Among 12 crystals of space group Immm, the aim is one with a maximum atomic spin moment of 6.80 μB, give or take 0.10 μB. The maximum atomic spin moment is calculated with PBE+U in VASP for one candidate after another. Earlier calculations already give the volume per atom of each candidate, as the table shows.

\begin{tabular}{lr}
\hline
candidate & volume per atom (Å³) \\
\hline
Sr3Fe2O5 & 15.02 \\
Ca3Fe2O5 & 13.13 \\
Ba3Fe2O5 & 17.21 \\
GdMnGe2 & 18.71 \\
Ba2CrCu2O5 & 14.51 \\
GdPtGe2 & 20.00 \\
Eu3RhB4 & 19.34 \\
EuCo6Si6 & 12.56 \\
GdZn6Cu2Ir4 & 15.69 \\
SrCr4CdO8 & 13.58 \\
Eu3Co4Si4 & 17.95 \\
Gd3Co6Sn5 & 18.74 \\
\hline
\end{tabular}

For crystals of space group Immm, earlier calculations suggest that the maximum atomic spin moment is mostly larger when the volume per atom is larger. The choice of candidates follows that trend.

The first candidate is GdPtGe2, and its maximum atomic spin moment comes out as 6.92 μB.

Too high, then. Next is Eu3RhB4, whose volume per atom of 19.34 Å³ is smaller, and it yields 6.78 μB.

That matches the target of 6.80 μB, so this crystal is the one sought.